**Biaxial strain in the (001) plane required for a target density in VW (Cmmm)**

At which biaxial strain in the (001) plane does the density of VW (Cmmm) come to 13.525 g/cm³, to within 0.030 g/cm³? Calculations with PBE in Quantum ESPRESSO are used to find out. Calculations are available only at the following settings: -4.5, -3, -1.5 and 0 %.

Run 1 at −4.5 % gives 13.740 g/cm³. The current result is too high. Since stretching a crystal usually lowers its density, the next run uses −1.5 %, on the side this indicates. It gives 13.351 g/cm³. The linear estimate is −2.8 %. The next run is therefore at −3 %, and it gives 13.528 g/cm³. The deviation from the target is within the tolerance, which ends the search.